Search among crystals that contain oxygen for a target elastic constant C44

The aim was to find, among 16 crystals that contain oxygen, one whose elastic constant C44 is 31.41 GPa to within 3.00 GPa. I used SevenNet-l3i5 in SevenNet and calculated one candidate at a time. The following table shows, for every candidate, the formation energy known from earlier calculations.

| candidate | structure | formation energy (eV/atom) |
|---|---|---|
| Sc2TiAlO6 | P4/mmm | -2.7431 |
| Sr2CaRu3O9 | P4/mmm | -1.7046 |
| YMg4NbO8 | I-4 | -2.6418 |
| TiO2 | rutile | -3.0173 |
| NaLiBi2O6 | R3 | -1.1739 |
| ZnSn3O4 | Pm-3m | -0.8335 |
| GdGaO3 | R3c | -2.6247 |
| GeSb2O6 | R3 | -1.2015 |
| Al2Ga5BiO12 | R3 | -1.9631 |
| Ag8OF3 | P-3m1 | -0.5524 |
| GeSnO4 | P-42_1m | -1.5889 |
| Sr2CdSi2O7 | P-42_1m | -2.6867 |
| Ca4ZrO6 | R-3c | -2.9723 |
| CaZrTi2O6 | Fm-3m | -2.6946 |
| La3ZrO | Pm-3m | -1.0006 |
| Zr4HfO10 | I4/m | -3.3149 |

I relied on a trend seen in earlier results for crystals that contain oxygen: where the formation energy is higher, the elastic constant C44 mostly falls. I started with La3ZrO, which gives 14.47 GPa. Since the result is too low, the next candidate has a lower formation energy. I chose GeSnO4 (-1.5889 eV/atom), which gives 100.32 GPa. A straight line through the last two results puts the target at a formation energy of about -1.1167 eV/atom. Of the remaining candidates, NaLiBi2O6 comes nearest, at -1.1739 eV/atom. It gives 9.26 GPa. A straight line through the last two results puts the target at a formation energy of about -1.2748 eV/atom. Of the remaining candidates, GeSb2O6 comes closest (-1.2015 eV/atom), and it gives 29.80 GPa. This is the crystal sought, with a value that matches 31.41 GPa within the tolerance.